# Finding the pressure that gives ZnCd2SeS2 (P3m1) the wanted volume per atom

The goal is a volume per atom of 22.0 Å³ for ZnCd2SeS2 (P3m1), within 0.1 Å³. We change the pressure and calculate the volume per atom with PBEsol, using GPAW 26.7.0. The available settings are 0, 1.5, 3, 4.5 and 6 GPa. No other values can be used.

Run 1 is at 4.5 GPa. We get 22.3 Å³.

So far the result is too high. We use a known fact here: pressure lowers the volume per atom. This points to 6 GPa, which gives 21.9 Å³. This is within the tolerance, so the search ends.